Which of 8 crystals that contain lutetium has a band gap of 4.8 eV, to within 0.2 eV? Each candidate is calculated in turn with PBE in GPAW. The crystal structures were relaxed beforehand with PBEsol. Known values of mean atomic mass for the candidates are as follows.

```
candidate          mean atomic mass (u)
LuRuB (P-62m)                      95.6
LaLuAl2O6 (Fm-3m)                  46.4
Lu2ScTaO7 (Ama2)                   62.5
LaLuSi2O7 (C2)                     43.8
LuAlO3 (R32)                       50.0
KLuIrO4 (I4mm)                     67.2
LaLuAl2O6 (R32)                    46.4
LuScO3 (P-3m1)                     53.6
```

Among crystals that contain lutetium, a higher mean atomic mass has mostly gone with a smaller band gap in earlier results. The search uses this to pick the next candidate.

1. The first calculation, for LuAlO3, gives a band gap of 4.3 eV.
2. The value is below the target. The next candidate has a lower mean atomic mass: LaLuAl2O6 (Fm-3m), at 46.4 u, which gives 3.3 eV.
3. For LaLuAl2O6 (Fm-3m) the result moves away from the target, which shows that the mean atomic mass does not decide everything. As the result is too low, the search moves to a lower mean atomic mass, choosing LaLuSi2O7 (43.8 u). This gives 4.8 eV.

That matches the target of 4.8 eV, and the search stops after three runs.